The question was at which biaxial strain in the (0001) plane the volume per atom of MgZnCdO3 (P3m1) reached 13.916 Å³, within 0.010 Å³. It was answered with MACE-MPA-0 calculations in MACE 0.3.16. Runs were available for -0.5, 0, +0.5 and +1 %, and only for these.

The run at 0 % came first and yielded 13.775 Å³. The value so far was too low. Because stretching a crystal usually gives it more volume, the next run used +0.5 %, which gave 13.844 Å³. Taking a straight line through the previous two runs, the target lay at about +1.02 %. +1 % was the nearest setting available and gave 13.910 Å³. The search ended here, since the result was within the tolerance.